Question: at which share of La replaced by Bi does the band gap of La2ScAlO6 (I4/m) reach 2.92 eV, within 0.10 eV? Calculations with PW91 in SIESTA are used to answer it. The crystal structures were relaxed beforehand with PBEsol. The settings at which a run can be performed are 0, 25, 50, 75 and 100 %, and no intermediate values are available.

Starting point: 0 %, with a result of 3.55 eV. The first run used the outermost setting and gave a value that is too high. Only settings on one side remain, so the next run uses 50 %. It gives 2.36 eV. Fitting a straight line to the last two results puts the target near 26 %. The run is made at 25 %, the nearest available setting, and gives 2.98 eV. With this result inside the tolerance of the target, the search is complete.